The target is a change in volume per atom of 0.389 %, within 0.040 %, among 14 titanium-doped crystals. Calculations with EAM in LAMMPS were done for one candidate at a time.

The table below lists the distance to the site's neighbours of each candidate, taken from earlier calculations.

| candidate | crystal structure | defect | mean distance to neighbours (Å) |
|---|---|---|---|
| Al5Ag | P2/m | Ti-doped, cell of 36 atoms | 2.8755 |
| Ta | bcc | Ti-doped, cell of 32 atoms | 2.8709 |
| ZrFe2 | I4_1/amd | Ti-doped, −1.5% biaxial strain in the (001) plane, cell of 24 atoms | 2.8660 |
| TaNi3 | Pmmn | Ti-doped, cell of 32 atoms | 2.5919 |
| Fe | bcc | Ti-doped, cell of 32 atoms | 2.5401 |
| TaPd3 | I4/mmm | Ti-doped, cell of 36 atoms | 2.8210 |
| ZrCu5 | F-43m | Ti-doped, cell of 24 atoms | 2.8309 |
| ZrMo2 | cubic Laves | Ti-doped, cell of 24 atoms | 3.1625 |
| Ta3WMo3 | R3m | Ti-doped, −2.25% biaxial strain in the (0001) plane, cell of 28 atoms | 2.9435 |
| W4Mo | R-3m | Ti-doped, cell of 35 atoms | 2.7467 |
| Ta2W2Mo | R3m | Ti-doped, cell of 35 atoms | 2.7938 |
| W2Mo | I4/mmm | Ti-doped, cell of 27 atoms | 2.7502 |
| FeNi3 | Cu3Au type | Ti-doped, cell of 32 atoms | 2.5668 |
| W | bcc | Ti-doped, cell of 32 atoms | 2.7481 |

The choice of candidates was guided by earlier results for titanium-doped crystals, in which a larger distance to the site's neighbours is mostly accompanied by a smaller change in volume per atom.

The search started with Ti-doped ZrCu5, giving a change in volume per atom of 0.229 %. The result falls short of the target, so Ti-doped Ta2W2Mo was chosen for its smaller distance to the site's neighbours (2.7938 Å). It gives 0.306 %. Since the result is too low, I moved to Ti-doped W2Mo, whose distance to the site's neighbours is smaller at 2.7502 Å, and this gives 0.333 %. A linear estimate based on the last two results suggests a distance to the site's neighbours of about 2.6598 Å. Of the remaining crystals, Ti-doped TaNi3 (2.5919 Å) lies nearest to this, and its result is 0.387 %. This lies close enough to the target of 0.389 %, so the search ended with this crystal after four runs.